At what pressure does Sb2Te2S (Cm) reach a lattice parameter b of 4.0284 Å, to within 0.0040 Å? Calculations with r2SCAN+D3(BJ) in VASP answer this. Only the settings 0, 1.5, 3, 4.5 and 6 GPa are available for runs.

The first run, at 0 GPa, gives 4.0973 Å. The current value is too high. It is known that pressure usually shortens the lattice parameters, so 1.5 GPa is the sensible next step. The run at 1.5 GPa gives 4.0766 Å. A linear estimate from the last two runs gives about 5.0 GPa. The nearest setting we can use is 4.5 GPa, and it yields 4.0368 Å. That was a move in the right direction, though not far enough, so we go on to 6 GPa, which gives 4.0169 Å. Since 4.5 GPa and 6 GPa are next to each other among the settings and the target of 4.0284 Å lies between their results, there is nothing further to try. Neither is within the tolerance. The nearer result is 4.0368 Å, for 4.5 GPa, and a straight line between the two reaches the target at about 5.1 GPa.